**A crystal with a given band gap among crystals that contain indium**

Which of 10 crystals that contain indium has a band gap of 3.06 eV, within 0.10 eV? The band gap is calculated with SCAN in VASP, one candidate at a time. Before these calculations, the structures were relaxed using PBEsol. Candidates with their known mean atomic mass:

\begin{tabular}{lr}
\hline
candidate & mean atomic mass (u) \\
\hline
Cs2InAgCl6 (Fm-3m) & 70.12 \\
AlInO3 (R3c) & 37.96 \\
Rb2InAgBr3Cl3 (Fmm2) & 73.97 \\
Zr4AlInN2 (P-6m2) & 66.84 \\
GaInAsN (Pmm2) & 68.37 \\
Al3Ga2In5As10 (Pm) & 77.19 \\
In4SbAs3 (Cm) & 100.73 \\
In2SiGeO7 (Cm) & 40.21 \\
GaIn3AsP3 (Pmm2) & 72.75 \\
Sc2AlIn2N5 (R3m) & 41.66 \\
\hline
\end{tabular}

For crystals that contain indium, earlier results link a higher mean atomic mass mostly to a smaller band gap. The next candidate is picked accordingly. Start with Sc2AlIn2N5: 2.22 eV. The result is too low. AlInO3, with the lower mean atomic mass of 37.96 u, follows and gives 3.03 eV. So this crystal is the one sought.